# Tuning the uniaxial stress of Co7Cu3 (Amm2) by strain along [010] under uniaxial stress

The strain along [010] under uniaxial stress giving a uniaxial stress of -3.41 GPa ± 0.60 GPa for Co7Cu3 (Amm2) is sought. Runs are made with PBEsol in the unnamed code. Calculations can be carried out at -2, -1, +1 and +2 % and at no other settings.

At -2 %, -6.58 GPa is obtained. Result so far: too low. It is known that more stretching needs more tensile stress. Accordingly, -1 % was run next and gave -3.11 GPa. This is within the tolerance, and the search ends.